The question is which of 12 crystals that contain nitrogen has an effective electron mass of 1.760 mₑ, within 0.020 mₑ. I calculate the effective electron mass with WC in FLEUR, one candidate at a time. Before these calculations, all structures had been relaxed with PBEsol. The table below lists the minimum direct gap of each candidate from earlier calculations.

```
candidate	minimum direct gap (eV)
Al2GaN3 (Immm)	2.81
YSc2Ga2N5 (R-3m)	1.52
InAlN2 (R3m)	0.82
Sc3Ga2N5 (R-3m)	1.55
ScGaInN3 (P3m1)	1.75
ScAlN2 (R3m)	3.12
ZnAl2SnN4 (Pm)	0.78
Sc4InN5 (I4/m)	1.46
YAlInN3 (P3m1)	1.92
ScAlN2 (P4/mmm)	0.62
Y2GaN3 (I4/mmm)	0.70
Sc2GaN3 (P-3m1)	1.96
```

Among crystals that contain nitrogen, a larger minimum direct gap has mostly gone with a larger effective electron mass in earlier results, so I chose the next candidate on that basis. First run: Sc3Ga2N5, giving 0.441 mₑ. The value lies below the target, which points to a larger minimum direct gap. The next candidate is ScAlN2 (R3m), with 3.12 eV, and it yields 1.765 mₑ. That is within tolerance of the target, so this is the crystal the search was for.